At what share of S replaced by Se does Na2S3 (Cmc2_1) have a mean nearest-neighbour distance of 2.42 Å, within 0.01 Å? This is determined by calculation, using PBEsol in GPAW 26.7.0. For this study, calculations are possible at 0, 16.7, 66.7, 83.3 and 100 % and at no other setting.

At 83.3 % the result is 2.61 Å. This is too high, and a single run does not show which way to go, so a second run was made at 16.7 %. It gives 2.47 Å. The step helped but did not go far enough. The next run, at 0 %, gives 2.42 Å. The result is within tolerance of the target of 2.42 Å, and the search closes here.